Biaxial strain in its plane required for a target mean nearest-neighbour distance in ZrHfS4 (single layer)

The aim was a mean nearest-neighbour distance of 2.590 Å for ZrHfS4 (single layer), with a tolerance of 0.005 Å, reached by varying the biaxial strain in its plane. All runs were done in SevenNet at the SevenNet-l3i5 level. Runs were available for 0, +1.5, +3 and +6 %, and only for these.

A first run was made at 0 %. It gave 2.559 Å. The result up to this point was too low, and stretching a crystal usually moves its atoms apart. The search accordingly moved to +1.5 %, where the value was 2.570 Å. The straight line through the last two points crossed the target at about +4.2 %. At +3 %, the nearest setting, the result was 2.581 Å. Since the last step had not gone far enough, the search continued to +6 %. The result was 2.604 Å. The closest result was 2.581 Å, obtained with +3 %. No setting fell within the tolerance: the neighbouring settings +3 % and +6 % gave results on either side of 2.590 Å, and a straight line between them reached it at about +4.2 %.